To find which of 14 films that contain selenium reaches an electron affinity of 2.639 eV within 0.040 eV, the candidates are calculated one by one with HSE06 in VASP. Prior to the calculations reported here, each structure was relaxed with r2SCAN.

For each candidate, the band gap is already known from earlier calculations and is given in the following table.

| candidate | crystal structure | film | band gap (eV) |
|---|---|---|---|
| MgSe(11-20) | – | 8 Å, Se at the surface | 3.86 |
| Be4CdSe2S3(11-20) | R3m | 5.4 Å | 3.40 |
| Sn3TeSe2(100) | Immm | 4.4 Å | 1.31 |
| SnPbTeSe(100) | P4/nmm | 4.4 Å | 1.61 |
| CdHg2Te2Se(11-20) | P3m1 | 9.2 Å | 1.54 |
| Sn3TeSeS(11-20) | P3m1 | 8.5 Å | 1.26 |
| CuBiSeO(100) | P4/nmm | 7.8 Å | 1.25 |
| Sn2Pb3Se4S(11-20) | R3m | 6.4 Å | 0.91 |
| Pb3TeSe2(010) | C2/c | 19.8 Å | 0.83 |
| ZnCd4Te4Se(11-20) | R3m | 6.7 Å | 2.28 |
| Ge2TeSe(010) | Cm | 6.1 Å | 1.19 |
| Zn2BeSe2S(11-20) | P3m1 | 3.8 Å | 4.18 |
| In4CdP4Se(11-20) | R3m | 4.2 Å | 2.51 |
| GaIn3Te2Se2(100) | C2 | 4.1 Å | 2.08 |

For films that contain selenium, earlier results indicate that a larger band gap usually comes with a smaller electron affinity. The search uses this as a guide.

1. For Ge2TeSe(010), the first candidate, the electron affinity comes out as 4.162 eV.
2. Next comes Zn2BeSe2S(11-20), chosen for its larger band gap of 4.18 eV because the last result was too high, and it yields 2.642 eV.

Here the tolerance is met, and this crystal is the one that was looked for.